Target: an in-plane stress of -1.8 GPa for AlGa5P6 (C222), within 0.3 GPa. Setting: biaxial strain in the (001) plane. Method: PBEsol in Quantum ESPRESSO. Calculations are available only at -2.4, -1.2, +1.2 and +2.4 %.

The search begins at +1.2 %, with a result of 1.6 GPa. So far the value is too high. The next setting is -2.4 %, chosen because more stretching needs more tensile stress. It gives -3.6 GPa.

A straight line through the last two runs reaches the target at about -1.2 %. The nearest available setting is -1.2 %. It gives -1.7 GPa. This value is close enough to -1.8 GPa. The search is complete after three runs.